# How the strain along [111] under uniaxial stress must be set to reach the wanted density in ZnTe (zinc blende)

The density of ZnTe (zinc blende) is to be brought to 5.70 g/cm³, within 0.01 g/cm³, by choosing the strain along [111] under uniaxial stress. Each run is a PBEsol calculation in VASP 6.6.1. Only 0, +1, +2 and +3 % may be used as settings for the runs.

We start at +3 % and obtain 5.64 g/cm³.

At present the value is too low. It is known that stretching a crystal usually lowers its density, so the search moves to +1 %. This gives 5.70 g/cm³. The result agrees with the target of 5.70 g/cm³ within the tolerance, so no further runs are needed.